Goal for Al3AsPN (Imm2): find the strain along [010] under uniaxial stress at which its transverse strain reaches 0.334 %, within 0.030 %. We calculate this with PBEsol in VASP 6.6.1. The available settings are limited to -1, -0.5, +0.5 and +1 %, and the answer must be sought among these.

Starting point +1 %, result -0.347 %. The value so far is too low. Since a crystal that is stretched in one direction usually shrinks across it, the next run uses +0.5 %, which gives -0.172 %. A straight line through the last two runs hits the target at about -0.95 %. The nearest available setting is -1 %, which gives 0.339 %. That is within the tolerance, so the search stops here after three runs.

All runs so far, in the order we ran them:

```json
[
  {"strain (%)": 1, "transverse strain (%)": -0.347},
  {"strain (%)": 0.5, "transverse strain (%)": -0.172},
  {"strain (%)": -1, "transverse strain (%)": 0.339}
]
```